The aim is to find, among 15 crystals that contain indium, one with a Debye temperature of 609 K, within 20 K. Candidates are calculated one by one with PET-OMAD-S in UPET 0.3.1.

Each candidate's mean atomic mass is available in advance, as listed here.

\begin{tabular}{lr}
\hline
candidate & mean atomic mass (u) \\
\hline
GaInS3 (Cc) & 56 \\
RbInSe2 (R-3m) & 90 \\
In2Rh (antifluorite) & 111 \\
InPd3 (I4/mmm) & 109 \\
ScAlIn2 (P4/mmm) & 75 \\
K2InAgBr6 (Fm-3m) & 78 \\
GaInB2N4 (I-4) & 33 \\
InAuSn (Amm2) & 144 \\
Y2ScInN4 (P4mm) & 49 \\
ScInN2 (P4/mmm) & 47 \\
NbInC2 (P6\_3mc) & 58 \\
Sc4In3N7 (R3m) & 44 \\
YScIn4N6 (Cm) & 56 \\
InSbS2 (R-3m) & 75 \\
AlGaIn3Sb5 (Pm) & 105 \\
\hline
\end{tabular}

Earlier results for crystals that contain indium show that those with a higher mean atomic mass mostly have a lower Debye temperature. This guides the choice.

Starting with NbInC2 gives a Debye temperature of 343 K. The value is below the target, so GaInB2N4 comes next. Its mean atomic mass, 33 u, is lower, and its result is 771 K. From the last two points, a linear estimate points to a mean atomic mass of roughly 42 u. Sc4In3N7, with 44 u, is the nearest candidate left. Its result is 623 K. This is the crystal sought, and the search ends.